We seek the biaxial strain in the (001) plane that brings the Fermi velocity of Sn (I4_1/amd) to 12.412 ×10⁵ m/s. The tolerance is 0.010 ×10⁵ m/s. Calculations use PBE in GPAW. Calculations are available only at -3, -1.5, 0, +1.5 and +3 %.

The first run, at +1.5 %, gives 12.337 ×10⁵ m/s.
This is too low. One run does not show which way to go. A second run at -1.5 % gives 12.376 ×10⁵ m/s.
A straight line through the last two runs reaches the target at about -4.3 %. The nearest available setting is -3 %. It gives 12.417 ×10⁵ m/s.
This value is close enough to 12.412 ×10⁵ m/s. The search is complete after three runs.

The runs are summarized below in the order performed.

| strain (%) | mean Fermi velocity (×10⁵ m/s) |
|---|---|
| 1.5 | 12.337 |
| -1.5 | 12.376 |
| -3 | 12.417 |